Among 13 crystals that contain hafnium, we look for one with a band gap of 1.889 eV within 0.200 eV, calculating candidates one at a time with PBEsol in FLEUR. Before the calculations, each structure was relaxed with LDA.

For all candidates, the mean atomic mass is known beforehand and listed below.

| candidate | structure | mean atomic mass (u) |
|---|---|---|
| HfGeO4 | Cmmm | 53 |
| HfTaN2 | P-6m2 | 97 |
| HfSiO4 | Cmmm | 45 |
| ZrHfO4 | I-4m2 | 56 |
| Ba2HfTiO6 | P4mm | 60 |
| Hf4Nb | P-3m1 | 161 |
| Hf2NiPtSi4 | Pm | 90 |
| HfV2WS8 | P2/m | 60 |
| ZrHfC2 | P4/mmm | 73 |
| BaSrHfTiO6 | Pmm2 | 55 |
| HfSnO4 | Cmmm | 60 |
| Hf3N4 | Fd-3m | 84 |
| HfO2 | P4_2/nmc | 70 |

Among crystals that contain hafnium, a higher mean atomic mass has mostly gone with a smaller band gap in earlier results. The choice is guided by this.

HfV2WS8 comes first and gives 0.000 eV.

Too low. The next candidate has a lower mean atomic mass: HfSiO4, at 45 u, gives 1.857 eV.

This is the crystal sought, and the search ends.